We look for the share of Ga replaced by In at which GaAs (zinc blende) has a volume per atom of 27.54 Å³ (to within 0.30 Å³), using PBE in VASP. Runs can be performed at 0, 25, 50, 75 and 100 %, but not at any intermediate setting.

Our first run is at 50 % and gives 26.63 Å³.

This is too low, and one run does not show which way to go, so we try 100 %, which gives 29.65 Å³.

Fitting a straight line to the last two runs gives about 65 %. Running at 75 %, the nearest setting, yields 28.12 Å³.

No available setting meets the tolerance. The neighbours 50 % and 75 % bracket the target of 27.54 Å³, and 75 % comes closest at 28.12 Å³. Linear interpolation puts the target near 65 %.